Among 16 crystals of space group P4/mmm, one with a shear modulus of 21.65 GPa, within 3.00 GPa, is sought. Candidates are calculated one at a time with PBEsol in VASP 6.6.1. Earlier calculations give the mean nearest-neighbour distance of each candidate:

<table>
<tr><th>candidate</th><th>mean nearest-neighbour distance (Å)</th></tr>
<tr><td>CaYPS</td><td>2.80</td></tr>
<tr><td>Ti2PtW</td><td>2.70</td></tr>
<tr><td>FeNiSi4</td><td>2.30</td></tr>
<tr><td>LaY</td><td>3.56</td></tr>
<tr><td>Ba2MnCrO6</td><td>2.10</td></tr>
<tr><td>Nb3AlRu2</td><td>2.73</td></tr>
<tr><td>Cd2Rh</td><td>2.71</td></tr>
<tr><td>MnZn2Au</td><td>2.64</td></tr>
<tr><td>Ba2ZrSnO6</td><td>2.24</td></tr>
<tr><td>La2SeS</td><td>2.96</td></tr>
<tr><td>Sr2TeSe</td><td>3.21</td></tr>
<tr><td>TaVW2</td><td>2.72</td></tr>
<tr><td>Ga2FePt</td><td>2.53</td></tr>
<tr><td>TiSnPb2O6</td><td>2.13</td></tr>
<tr><td>Mg5ZnS6</td><td>2.55</td></tr>
<tr><td>Ca3MgO4</td><td>2.23</td></tr>
</table>

For crystals of space group P4/mmm, earlier results link a larger mean nearest-neighbour distance to lower values of shear modulus in most cases, which guides the choice of candidate.

The first result, for CaYPS, is 53.09 GPa. The value is too high, so Sr2TeSe is tried next for its larger mean nearest-neighbour distance of 3.21 Å. It gives 24.80 GPa. This is above the target. A candidate with a larger mean nearest-neighbour distance should help, and LaY has one, at 3.56 Å. Its result is 20.72 GPa. That meets the target of 21.65 GPa, and the search stops after three runs.